Solving for the pressure at which ZnCdTe2 (P3m1) reaches a target density

The target is a density of 6.049 g/cm³ for ZnCdTe2 (P3m1), within 0.030 g/cm³. The setting to vary is the pressure. Each run uses bond-order in LAMMPS. Only the following settings can be computed: 0, 1.5, 3 and 6 GPa.

We start at 3 GPa. The result is 6.241 g/cm³. The value so far is too high. We know that pressure raises the density. The next setting is therefore 0 GPa. It gives 5.854 g/cm³.

A straight line through the last two runs reaches the target at about 1.5 GPa. The nearest available setting is 1.5 GPa. It gives 6.063 g/cm³. This matches the target of 6.049 g/cm³ within the tolerance. The search ends after three runs.